A series of PBEsol calculations in the unnamed code was undertaken to establish the strain along [001] under uniaxial stress at which the volume per atom of ThOs2Si2 (I4/mmm) lies within 0.020 Å³ of 17.269 Å³. It should be noted that results can be obtained only at -1.5, 0, +1.5 and +3 %.

The initial run was made at 0 % and produced 17.083 Å³.

It is established that stretching a crystal usually gives it more volume. Given that the value so far is too low, the next setting to examine is +3 %, and its result is 17.281 Å³.

The result is within the tolerance, so no further runs are required.